Minimum direct gap of AlN (wurtzite) as a function of biaxial strain in the (10-10) plane

Which biaxial strain in the (10-10) plane gives AlN (wurtzite) a minimum direct gap of 4.292 eV, within 0.010 eV? Runs with PBE+D3(BJ) in VASP 6.6.1 settle it. Runs are possible only at the following settings: -0.8, 0, +0.8 and +1.6 %.

First run: 0 %, result 4.239 eV. Too low. One point gives no direction, so the next run is at -0.8 %, with 4.297 eV. Close enough to the target. Search finished after two runs. Between the runs, the target of 4.292 eV lies at about -0.731 %.